Screening of crystals of space group C2 for a given effective hole mass

The goal is a crystal with an effective hole mass of 1.737 mₑ, within 0.060 mₑ. The candidates are 13 crystals of space group C2. We compute them one after another with PBEsol in VASP 6.6.1.

The following table lists the band gap of every candidate from earlier calculations.

| candidate | band gap (eV) |
|---|---|
| ZnAlInTe2S2 | 0.905 |
| Sc2ZnTe2Se2 | 1.198 |
| Al2Ga2InSb5 | 0.500 |
| Al5As2P3 | 1.367 |
| Si6GeSnO16 | 3.930 |
| Al2CdTe2Se2 | 1.519 |
| Al2Ga2SbAs3 | 0.739 |
| Mg2GeSnAs2P2 | 1.039 |
| GaInCu2W4O16 | 0.744 |
| Al4GaInAs2P4 | 1.326 |
| Lu2TaNbO8 | 3.572 |
| MgCdHg4Se6 | 0.653 |
| ScGa2In3N6 | 0.956 |

Among crystals of space group C2, those with a larger band gap mostly have a larger effective hole mass, according to earlier results. The search uses this trend.

Our first candidate, ScGa2In3N6, yields 0.610 mₑ.

The result is too low. We therefore pick a crystal with a larger band gap: Al5As2P3, at 1.367 eV. It gives 0.303 mₑ.

Al5As2P3 departs from the expected trend. Its result lies further from the target. Other factors besides the band gap must matter. Since the value is below the target, we try Lu2TaNbO8, with a larger band gap of 3.572 eV. This gives 1.753 mₑ.

The target, 1.737 mₑ, is thus met by this crystal. In total the search took three runs.